# The density of Bi2TeSe2 (R-3m) as a function of share of Se replaced by S

A series of rev-vdW-DF2 calculations in VASP was undertaken to establish the share of Se replaced by S at which the density of Bi2TeSe2 (R-3m) lies within 0.030 g/cm³ of 6.999 g/cm³. Calculations can be carried out only at the following settings: 0, 33.3, 66.7, 83.3 and 100 %.

The initial run was made at 83.3 % and produced 7.099 g/cm³. As the value is too high and the direction of the dependence is not yet known, a second run followed at 66.7 %, with the result 7.201 g/cm³.

On a straight-line estimate through the last two results, the target lies at about 100 %. The next run was therefore made at 100 %, the nearest possible setting, and gave 7.008 g/cm³. This lies within the tolerance of the target, and the search is concluded after three runs.

The table below gives the complete record of runs, arranged in the order in which they were made.

| share replaced (%) | density (g/cm³) |
|---|---|
| 83.3 | 7.099 |
| 66.7 | 7.201 |
| 100 | 7.008 |